We want to find the pressure that brings the volume per atom of MoSi2 (I4/mmm) to 12.32 Å³, within 0.04 Å³. The volume per atom is calculated with LDA, using ABINIT. Calculations can be run only at the following settings: 0, 5, 10 and 15 GPa.

We start at 0 GPa, which gives 13.05 Å³. The value so far is too high. Since pressure lowers the volume per atom, the next run moves to 5 GPa, which gives 12.77 Å³. Drawing a straight line through the last two results gives about 13.0 GPa for the target. The closest setting that can be run is 15 GPa. It gives 12.30 Å³. The value falls within the tolerance of the target, which completes the search in three runs.